The question is at which pressure the minimum direct gap of GaAlN2 (P4/mmm) reaches 2.8 eV, to within 0.1 eV. Calculations with CP2K at the optB88-vdW level are used to answer it. Structural relaxation had been carried out in advance with PBEsol. Calculations are, however, available only at 0, 5, 10 and 20 GPa, so the answer must be drawn from these settings alone.

We begin at 0 GPa, which gives 2.2 eV. At the extreme setting tried first, the value came out too low. This leaves only the settings on one side of it, and of these 5 GPa is the next to be tried, yielding 2.4 eV. The direction was correct and the distance insufficient. A run at 10 GPa, further along, gives 2.5 eV. A straight line through the last two runs reaches the target at about 25.0 GPa. The nearest available setting is 20 GPa, which gives 2.8 eV. As this is within the tolerance of the target, the search is complete, having required four runs in all.

All the runs discussed in this section are collected below, in order of execution.

| pressure (GPa) | minimum direct gap (eV) |
|---|---|
| 0 | 2.2 |
| 5 | 2.4 |
| 10 | 2.5 |
| 20 | 2.8 |